**Crystals that contain selenium screened for a target density of states near the Fermi level**

The goal is a density of states near the Fermi level of 0.220 states/eV per atom, within 0.020 states/eV per atom, and the candidates are 12 crystals that contain selenium. Calculations with SCAN in GPAW are done for one candidate at a time. Before these calculations, the structures were relaxed with rev-vdW-DF2. Each candidate's mean atomic mass is already available and is shown in the table below.

<table>
<tr><th>candidate</th><th>mean atomic mass (u)</th></tr>
<tr><td>SnSe (NiAs type)</td><td>99</td></tr>
<tr><td>WSnSe4 (P2/m)</td><td>103</td></tr>
<tr><td>Ge2Pb2Se3S3 (C2/m)</td><td>89</td></tr>
<tr><td>GeSe (zinc blende)</td><td>76</td></tr>
<tr><td>ZrWSnSe6 (P3m1)</td><td>96</td></tr>
<tr><td>GeSe2 (CdI2 type)</td><td>77</td></tr>
<tr><td>ReWTe2Se2 (P3m1)</td><td>131</td></tr>
<tr><td>Mn2Ge2TeSe3 (Pm)</td><td>77</td></tr>
<tr><td>WPbSe4 (P2/m)</td><td>118</td></tr>
<tr><td>TaMoTeSe3 (P3m1)</td><td>107</td></tr>
<tr><td>Ga2Ge2Se5 (P-3m1)</td><td>76</td></tr>
<tr><td>GeSe (NiAs type)</td><td>76</td></tr>
</table>

For crystals that contain selenium, earlier results indicate that the density of states near the Fermi level is mostly higher where the mean atomic mass is higher. The choice of candidates follows this trend.

We start with TaMoTeSe3, which gives 0.545 states/eV per atom.

That is too high. A candidate with a lower mean atomic mass is needed, so GeSe (zinc blende) (76 u) comes next and gives 0.144 states/eV per atom.

This is too low, so the next candidate has a higher mean atomic mass: Ge2Pb2Se3S3, whose mean atomic mass is 89 u. It gives 0.372 states/eV per atom.

This is too high, so the next candidate has a lower mean atomic mass: GeSe2, whose mean atomic mass is 77 u. It gives 0.207 states/eV per atom.

This crystal meets the requirement, and the search ends here.